For Si (diamond), we want the share of Si replaced by Ge at which its volume per atom equals 21.74 Å³ within 0.10 Å³. Runs with PBEsol in GPAW 26.7.0 settle this. Calculations were possible only at 0, 25, 50, 75 and 100 %.

At 50 %, the first calculation gives 21.45 Å³. Since the value is too low and one run leaves the direction open, we add a run at 100 %, giving 23.02 Å³. The target lies between the results at 50 % and 100 %, so we try 75 %, which lies between them. It gives 22.18 Å³. The results for 50 % and 75 %, two neighbouring settings, bracket the target of 21.74 Å³, but each lies outside the tolerance. The nearest is the one for 50 %, which gives 21.45 Å³. A straight line between the two results crosses the target at about 60 %.